At what biaxial strain in the (0001) plane does the in-plane stress of TiTa2Nb3N6 (P3m1) reach -13.535 GPa, within 1.000 GPa? We answer this with PBEsol calculations in VASP 6.6.1. Runs are limited to -1.6, -0.8, +0.8 and +1.6 %, and no intermediate settings are available.

A first calculation is made at +0.8 % and gives 5.949 GPa.

Physically, more stretching needs more tensile stress. As the value so far is too high, the next run was made with -1.6 %, which yields -13.091 GPa.

The result is within the tolerance of the target value, so no further runs are needed.